## Finding the biaxial strain in the (0001) plane that gives Mo4Se5S3 (P3m1) a set volume per atom

The question is which biaxial strain in the (0001) plane brings the volume per atom of Mo4Se5S3 (P3m1) to 18.32 Å³, within 0.05 Å³. Each run uses PBE+D3(BJ) in VASP 6.6.1. The search is limited to runs at -1.6, -0.8, 0, +0.8 and +1.6 %.

The search starts at +1.6 % and gets 19.28 Å³. So far the result is too high, and stretching a crystal usually gives it more volume. The search therefore moves to 0 %: 18.78 Å³. On a straight line through the last two points, the target lies at about -1.47 %. A run at the nearest setting, -1.6 %, gives 18.31 Å³. That meets the target of 18.32 Å³ within tolerance. The search stops here, after three runs.